**Choosing the share of I replaced by Br to tune the ionisation energy of GeI2 (single layer)**

We searched for the share of I replaced by Br that brings the ionisation energy of GeI2 (single layer) to 6.34 eV within 0.03 eV, using PBE in Quantum ESPRESSO. Prior to these runs, each structure was relaxed with PBEsol. We can run at 0, 50, 75 and 100 % and at no other setting.

The run at 75 % comes first and gives 6.06 eV.

This falls short of the target, but a single run cannot show the direction. At 0 %, the second run yields 5.73 eV.

That moved away from the target. Going the other way, to 100 %, gives 6.35 eV.

At 100 %, 6.35 eV meets the target of 6.34 eV, after three runs.

An interpolated setting of about 99.1 % would give exactly 6.34 eV.

The full sequence of runs is given below.

```
share replaced (%)  ionisation energy (eV)
75                                    6.06
0                                     5.73
100                                   6.35
```